This section shows how the biaxial strain in the (001) plane needed for a minimum direct gap of 4.006 eV in BaSr2Ti3O9 (P4/mmm) can be found by calculation. We accept a deviation of 0.005 eV and use GLLB-SC in GPAW. The geometry of each crystal was fixed in advance by a relaxation with r2SCAN. In the present case, a calculation can be run at -1.6, -0.8, 0, +0.8 and +1.6 % only.

A first calculation is made at 0 %. The result is 4.040 eV. This is too high. Since a single run does not tell us in which direction to go, we make a second run at -1.6 %, which gives 4.074 eV. Assuming a straight line through the two most recent points, we expect the target at about +1.60 %. The run at +1.6 %, the nearest available setting, gives 3.965 eV.

The target lies between the results at 0 % and +1.6 %, so we next try +0.8 %, which lies between them. It gives 4.004 eV. Since this value is close enough to the target of 4.006 eV, the search is complete. It took four runs. An interpolation between the runs suggests that the value of exactly 4.006 eV corresponds to roughly +0.756 %.